## Search over pressure for a target lattice parameter a in C (diamond)

The question for this part of the work was at what pressure the lattice parameter a of C (diamond) comes to 3.5239 Å, within 0.0020 Å. We answered it with PET-OMAD-S calculations in UPET. The calculations could only be carried out at 0, 4, 8 and 12 GPa, so the answer has to be read from these settings.

The search opened with a run at 8 GPa, which gave 3.5329 Å. The value obtained so far was too high, and since pressure usually shortens the lattice parameters, the search moved to 12 GPa, which gave 3.5227 Å. The result matches the target of 3.5239 Å within the tolerance, and with two runs made the search was finished.